### Finding one of the crystals that contain nitrogen with the wanted band gap

Using PBEsol in VASP 6.6.1, we searched among 11 crystals that contain nitrogen for one whose band gap is 0.66 eV, allowing a deviation of 0.06 eV, and calculated the candidates one by one. Below, each candidate appears with its mean atomic mass, which was available from the outset.

```
candidate	structure	mean atomic mass (u)
Ta3Nb3P4N2	P1	81
AgCNO	R3m	37
ScAlN2	Pmn2_1	25
MgSiN2	P3m1	20
Al4B3As6N	R3m	43
YScAl3N5	Imm2	28
AlPN2	R3m	21
Ga8AsN7	P3m1	46
Ba2TaGaN4	P4mm	73
Pt2BrN	P-4m2	121
Ca3N2	R-3c	30
```

The selection was guided by the trend seen earlier for crystals that contain nitrogen, in which a higher mean atomic mass mostly comes with a smaller band gap.

A first calculation, for Ca3N2, yielded a band gap of 0.82 eV.

That was higher than wanted, so the search continued with AgCNO, which has a higher mean atomic mass at 37 u. Its result was 1.70 eV.

The result for AgCNO moved away from the target, contrary to the rule of thumb, so the mean atomic mass is evidently not all that counts. We continued the search from there. Since the value lay above the target, the next candidate was Ta3Nb3P4N2, which has a higher mean atomic mass of 81 u, and its calculation returned 0.00 eV.

Following a straight line through the previous two results, we looked for a mean atomic mass near 64 u. The best match left was Ba2TaGaN4, with 73 u, and it gave 0.66 eV.

That matches the target of 0.66 eV, and the search was complete.